# Screening crystals that contain strontium by volume per atom

This part records a search among 12 crystals that contain strontium for a volume per atom of 14.400 Å³, within 0.400 Å³. Each candidate was calculated on its own with TM in VASP 6.6.1.

Each candidate is listed below with its mean atomic mass, known in advance.

```
candidate,mean atomic mass (u)
Ba2SrO3 (Cmcm),68
Sr3Ga2S6 (I4/mmm),54
SrCu2O2 (I4_1/amd),49
SrO (rock salt),52
SrZnSi (P6_3/mmc),60
Sr2ZrTiO6 (P4/mmm),41
SrMnSeO6 (P312),35
Sr2TiRuO6 (Fm-3m),42
Sr3Ga2O6 (I4/mmm),45
SrSiAs2 (I-42d),66
SrMnWO6 (P312),47
Sr4WMoO8 (Cmmm),54
```

Earlier results show that, among crystals that contain strontium, a higher mean atomic mass mostly goes with a larger volume per atom. This guided which candidate I tried next.

I started with Ba2SrO3, whose volume per atom came out as 19.204 Å³.

The result was above the target, so the next run was SrZnSi, with its lower mean atomic mass of 60 u. It gave 23.188 Å³.

With SrZnSi the value moved away from the target, which the rule of thumb did not predict. The mean atomic mass is not the whole story, and I continued. Since the result was too high, the next candidate needed a lower mean atomic mass. I chose Sr2TiRuO6, with 42 u, and got 12.106 Å³.

Too low. I picked Sr3Ga2O6 next, with a higher mean atomic mass of 45 u, and obtained 13.732 Å³.

The last two results place the target at a mean atomic mass of about 46 u on a straight line. Nearest among the remaining crystals is SrMnWO6 (47 u), which gave 13.381 Å³.

SrMnWO6 did not follow the rule of thumb: its result moved away from the target. So the mean atomic mass is only part of the picture, and the search continued. To bring the value up, I turned to a crystal with a higher mean atomic mass. That was SrCu2O2, at 49 u, which gave 14.332 Å³.

That matches the target of 14.400 Å³ within the tolerance, which makes this crystal the one sought. The search took six runs.